The question was which of 14 crystals that contain tellurium came to a density of 6.716 g/cm³, within 0.200 g/cm³. Candidates were calculated one after the other with PBEsol in GPAW. Candidates, with their mean atomic mass already known:

| candidate | structure | mean atomic mass (u) |
|---|---|---|
| Rh3Te4 | C2/m | 117.0 |
| NbCu3Te4 | P-43m | 99.2 |
| Ge2Sb2Te5 | Cm | 114.1 |
| RbMo3Te3 | P6_3/m | 108.0 |
| AlInTe2 | Pnma | 99.3 |
| Cd4Te2SeS | P3m1 | 102.0 |
| AlInCu2Te4 | I-4 | 97.4 |
| Pb3Te2Se | P-3m1 | 159.3 |
| MgCd2TeSe2 | P3m1 | 89.1 |
| HgPb3Te3Se | P4/mmm | 160.5 |
| Li2Ga2TeSe3 | C2 | 64.7 |
| PtTe2 | CdI2 type | 150.1 |
| HgSn3Te3Se | Amm2 | 127.3 |
| Zn4TeS3 | Amm2 | 60.7 |

The next candidate was chosen using earlier results for crystals that contain tellurium, in which a higher mean atomic mass mostly came with a higher density. A first calculation on Zn4TeS3 gave a density of 4.739 g/cm³. Result too low. Moved to a higher mean atomic mass with AlInCu2Te4 (97.4 u): 5.752 g/cm³. A straight line through the last two results put the target at a mean atomic mass of about 132.3 u. Of those left, HgSn3Te3Se came nearest (127.3 u) and gave 7.142 g/cm³. The last two results, joined by a straight line, placed the target near a mean atomic mass of 118.1 u. The nearest candidate left, Rh3Te4 at 117.0 u, was run next and gave 9.070 g/cm³. Contrary to the guide, Rh3Te4 gave a result further from the target, which showed that the mean atomic mass was not all that counted. Search continued. To bring the value down toward the target, a lower mean atomic mass was tried: NbCu3Te4, at 99.2 u, which gave 6.582 g/cm³. The value fell within the tolerance, so the search ended with this crystal.